Going through crystals of space group I-4m2 to hit a chosen band gap

Out of 13 crystals of space group I-4m2, which one has a band gap of 1.91 eV, within 0.08 eV? We calculate band gap one candidate at a time with PBE in GPAW 26.7.0. The geometries come from an earlier relaxation with r2SCAN.

We already have the mean atomic mass for every candidate, listed below.

| candidate | mean atomic mass (u) |
|---|---|
| TaSi2C3 | 46 |
| Ge5Sn | 80 |
| In3As2N | 85 |
| YNbO4 | 41 |
| AlB2PN2 | 18 |
| Al3Sb2As | 67 |
| NbAlO4 | 31 |
| CsLiAu2Cl6 | 75 |
| ZrHfSiSnO8 | 45 |
| In3Sb2As | 110 |
| Ge5Pb | 95 |
| Si2Ge | 43 |
| AlGa2PN2 | 38 |

Earlier results for crystals of space group I-4m2 show that those with a higher mean atomic mass mostly have a smaller band gap. We can use that to guide the choice.

Starting with CsLiAu2Cl6, the result is 0.47 eV.

Too low. Next is YNbO4, whose mean atomic mass is lower at 41 u, and it gives 1.91 eV.

That matches the target of 1.91 eV within the tolerance, so this crystal is the one we wanted.